Which of the 9 crystals of two elements reaches a degree of spin polarisation near the Fermi level of 15.05 %, within 1.00 %? The candidates are calculated in turn with mBEEF, using VASP. The calculations use structures that had previously been relaxed with PBEsol. For all candidates, the mean atomic mass is known in advance:

```
candidate    structure  mean atomic mass (u)
YCo2       cubic Laves                  68.9
MnAl            P4/mmm                  41.0
FeNi            P4/mmm                  57.3
Co3Mo         P6_3/mmc                  68.2
Fe3Sn         P6_3/mmc                  71.6
MnPd5             Cmmm                  97.8
CoNi            P4/mmm                  58.8
Nb2Co7            C2/m                  66.5
MnPt5             Cmmm                 171.7
```

In earlier results for crystals of two elements, the mean atomic mass and the degree of spin polarisation near the Fermi level mostly move in opposite directions: a higher mean atomic mass goes with a lower degree of spin polarisation near the Fermi level. This is used to select the next candidate.

For FeNi, taken first, the result is 50.87 %.

Too high. We move to a higher mean atomic mass and take MnPt5, whose mean atomic mass is 171.7 u. The result is 14.40 %.

MnPt5 meets the target with 14.40 %.